Calculations with PBEsol in VASP are used to find the biaxial strain in the (001) plane at which the density of Zr4As4C (I4/mmm) comes to 4.85 g/cm³, within 0.01 g/cm³. Runs are possible at 0, +1.5, +3 and +4.5 % and at no other settings.

A first run was made at +1.5 %, giving 4.79 g/cm³. Because stretching a crystal usually lowers its density, a value that is too low indicates on which side the next setting should lie. The run is therefore made with 0 %. It gives 4.84 g/cm³. As the target is reached within the tolerance, the search is stopped. Two runs were made in all.